At which biaxial strain in the (001) plane does the volume per atom of W3MoO12 (P4/mmm) come to 13.90 Å³, within 0.03 Å³? Calculations with PBEsol in Quantum ESPRESSO answer this. At present, the runs are limited to -1, -0.5, 0, +0.5 and +1 %.

First, at 0 %: 13.75 Å³. It is known that stretching a crystal usually gives it more volume. With the current value too low, the next setting is +0.5 %, and it gives 13.88 Å³. That result is close enough to 13.90 Å³, and the search stops after two runs.